### Finding the biaxial strain in the plane normal to [001] that gives AgGaS2 (chalcopyrite) a chosen volume per atom

Here the biaxial strain in the plane normal to [001] serves as the setting to be tuned. The goal is a volume per atom of 20.42 Å³ for AgGaS2 (chalcopyrite), within 0.04 Å³, as calculated with PBEsol in the unnamed plane-wave code. Only the settings -4.11, -2.28, -2.23, -1.55, -1.06, -0.26, 0, +0.38, +0.74 and +3.42 % are accessible in the calculations.

The search begins at 0 %, which gives 20.96 Å³.

The value obtained so far was too high. It is known that stretching a crystal usually gives it more volume. The next run therefore used -1.55 %, on the side this points to. It gave 20.77 Å³.

A linear estimate puts the target at roughly -4.405 %. The nearest setting, -4.11 %, gives 20.40 Å³.

The target was 20.42 Å³, and this result lies within the tolerance. The search therefore ends.